For Al3In5AsP7 (Cm), the biaxial strain in the (001) plane is sought at which the strain normal to the plane amounts to -3.557 %, with a tolerance of 0.300 %. Calculations with PET-OMAD-S in UPET 0.3.1 serve to find it. The settings open to calculation are restricted to -3, -1.5, +1.5 and +3 %.

The starting point is +1.5 %, for which -1.758 % is found.

The value obtained so far is too high. Since a crystal that is stretched in a plane usually gets thinner across it, the next run is made at +3 %, which gives -3.513 %.

Since this falls within the tolerance, the search is complete, two runs having been made.